## Adjusting the pressure to reach a target lattice parameter c in LiCoSeO (R3m)

Here we search for the pressure that gives LiCoSeO (R3m) a lattice parameter c of 16.515 Å, to within 0.040 Å. The calculations are done with PET-OMat-S, using UPET. To answer this, we work with a short list of settings: 0, 1.5, 3, 4.5 and 6 GPa. No other settings can be used for the runs.

As a starting point we choose 0 GPa, and the calculation gives 17.241 Å. Let us use what we know from physics. The current value is too high, and pressure usually shortens the lattice parameters. That points us toward 3 GPa, and the calculation gives 16.843 Å. If we draw a straight line through the last two results, it meets the target at roughly 5.5 GPa. We take the closest available setting, 6 GPa, and get 16.513 Å. This is close enough to the target of 16.515 Å, so the search ends after three runs.